There are 12 crystals that contain magnesium to choose from, and the goal is a minimum direct gap of 1.265 eV within 0.090 eV. Candidates are calculated in turn with PBE+D3(BJ) in GPAW 26.7.0. These runs start from structures that had already been relaxed with r2SCAN. The table below gives the known mean atomic mass of each candidate.

```
candidate       structure  mean atomic mass (u)
MgZnCd2Te4             Cm                103.11
Mg3Zn3Al4N8            C2                 27.17
MgSe          zinc blende                 51.64
MgHgSe2               R3m                 95.71
MgZn2CdO4            Amm2                 41.43
MgHgSe2            P6_3mc                 95.71
MgSb2O6              Cmmm                 40.42
Mg3Zn3Cd2Te8         Cmm2                 94.67
MgSiO3                 Cm                 20.08
Mg3Zn3Cd2S8          Cmm2                 46.90
MgSiO3                R3c                 20.08
MgCdSe2               R3m                 73.66
```

In earlier results for crystals that contain magnesium, the mean atomic mass and the minimum direct gap mostly move in opposite directions. A higher mean atomic mass therefore points to a smaller minimum direct gap, and that guides the choice.

The first candidate is MgSiO3 (Cm), with a minimum direct gap of 1.560 eV. The result is above the target, so I moved to a crystal with a higher mean atomic mass, namely Mg3Zn3Al4N8 at 27.17 u. It gives 2.187 eV. The result for Mg3Zn3Al4N8 moved away from the target, against the rule of thumb, so the mean atomic mass is not all that matters here. The search goes on. To bring the value down, the next candidate has a higher mean atomic mass: Mg3Zn3Cd2S8 (46.90 u). The result is 2.178 eV. Too high. The next candidate is MgCdSe2, whose mean atomic mass is higher at 73.66 u, and it gives 1.300 eV. With this result inside the tolerance, the search is complete after four runs.